The aim is to find the biaxial strain in the (100) plane at which LiLa2NiSb4 (P-4m2) has a volume per atom of 26.03 Å³, to within 0.07 Å³. Each trial setting is calculated with MACE-MPA-0 using MACE 0.3.16. Runs are available at -2, -1, 0, +1 and +2 % and at no other settings.

The search opens with a run at 0 %, which gives 25.42 Å³.

The value obtained so far is too low. Since stretching a crystal usually gives it more volume, the next run uses +2 %, which gives 26.08 Å³.

So +2 % is the setting we were looking for. It gives 26.08 Å³, close enough to 26.03 Å³.

By interpolation between the runs, exactly 26.03 Å³ would fall at roughly +1.85 %.